Calculations with PBE in GPAW 26.7.0 are used to find the share of Si replaced by Pb at which the mean nearest-neighbour distance of SiGe (zinc blende) equals 2.441 Å to within 0.020 Å. Within this work, runs are possible at 0, 25, 50, 75 and 100 % and at no other settings.

With 25 % as the first setting, the result is 2.490 Å. This is too high, and a single run does not show which way to go, so a second run is made at 75 %. It gives 2.598 Å.

Drawing a straight line through the last two results puts the target at about 2 %, so the next run is at 0 %, the nearest setting available. It gives 2.430 Å. With this value inside the tolerance, the search is complete after three runs.